**Tuning the electronic permittivity of LiCoO2 (R-3m) through the biaxial strain in the (0001) plane**

Which biaxial strain in the (0001) plane brings the electronic permittivity of LiCoO2 (R-3m) to 6.08, give or take 0.01? Runs with PBEsol+U in the unnamed code settle it. Before these calculations, the crystal structures were relaxed with PBE. The available runs cover 0, +1, +2 and +3 % and nothing in between.

We start at 0 % and obtain 5.94. With the first run at an extreme setting already falling short, the search can move in one direction only. It continues with +1 % and obtains 6.00. A linear estimate from the last two results points to about +2.3 %. We run the nearest available setting, +2 %, and get 6.08. This result falls inside the tolerance, and the search stops here.

For reference, the runs appear below in the sequence in which they were made.

```json
[
  {"strain (%)": 0, "electronic relative permittivity": 5.94},
  {"strain (%)": 1, "electronic relative permittivity": 6.00},
  {"strain (%)": 2, "electronic relative permittivity": 6.08}
]
```